10 crystals that contain selenium. Looking for a minimum direct gap of 3.020 eV (within 0.080 eV). One calculation per candidate, PBE0@PBE in GPAW 26.7.0. Structures were relaxed beforehand with a different method, LDA.

Table of candidates with their known mean atomic mass:

```
candidate	structure	mean atomic mass (u)
ZnCd2Te2Se	Imm2	104.06
K2PtSeS	Pmmm	76.86
Be3CdSe3S	R3m	51.05
Bi2SeO2	I4/mmm	105.79
NaAlSeS	R3m	40.25
ZnCdTeSe	Pmm2	96.09
SrSeS	Cc	66.22
YInAg2Se4	I-4	91.92
MgZnSe2	P6_3mc	61.91
CsHgSbSe3	Cmc2_1	115.36
```

Among crystals that contain selenium, earlier results link a higher mean atomic mass to a smaller minimum direct gap in most cases. The choice follows this.

Run 1 is SrSeS. Its minimum direct gap comes out at 2.518 eV. Too low a result points to a lower mean atomic mass, and Be3CdSe3S, at 51.05 u, is calculated next, yielding 4.102 eV. From the last two results, a straight line points to a mean atomic mass of about 61.41 u. Ran MgZnSe2 (61.91 u): 3.541 eV. Result: none. Wanted a crystal with a mean atomic mass between 61.91 u and 66.22 u. This follows from the results so far and the rule that guided the search. No remaining candidate has a value there. SrSeS was nearest, at 2.518 eV.